# Finding the pressure at which Pd (fcc) reaches a chosen mean nearest-neighbour distance

Here the aim is to adjust the pressure until the mean nearest-neighbour distance of Pd (fcc) comes within 0.0020 Å of 2.7219 Å. Each run is a calculation with PBEsol in GPAW. In the present case, a calculation can be run at 0, 2.5, 5 and 7.5 GPa only.

We begin at 0 GPa and obtain 2.7414 Å. Our result is too high, and we use what is known to decide the next step. As pressure usually brings the atoms closer together, the appropriate setting is 5 GPa. With it we obtain 2.7206 Å. At 5 GPa we obtain 2.7206 Å, which is within the tolerance. The search is complete after two runs. Interpolating between the calculated points, we expect exactly 2.7219 Å at about 4.69 GPa.